Finding the share of Se replaced by S at which In2TeSe (single layer) reaches a target lattice parameter a

Calculations with MACE-MPA-0 in MACE 0.3.16 were used to determine the share of Se replaced by S at which In2TeSe (single layer) attains a lattice parameter a of 4.1609 Å, within 0.0070 Å. Within this study, runs can be made at 0, 33.3, 66.7 and 100 % and at no other setting.

At 0 %, the initial calculation yields 4.2413 Å.

66.7 % was tried next, because the first run, made at the end of the range of settings, gave a value that was too high and left candidates on one side only. It gave 4.1808 Å.

The linear estimate from the last two runs is about 89 %. Choosing the nearest setting, 100 %, gives 4.1442 Å.

Neither 66.7 % nor 100 %, which are neighbouring settings, gives a result within the tolerance, although the target of 4.1609 Å lies between their values. The closest result is that of 100 %, namely 4.1442 Å. A linear estimate between the two points gives about 85 %.

Below, each run discussed in this section is listed in the sequence in which it was made.

| share replaced (%) | a (Å) |
|---|---|
| 0 | 4.2413 |
| 66.7 | 4.1808 |
| 100 | 4.1442 |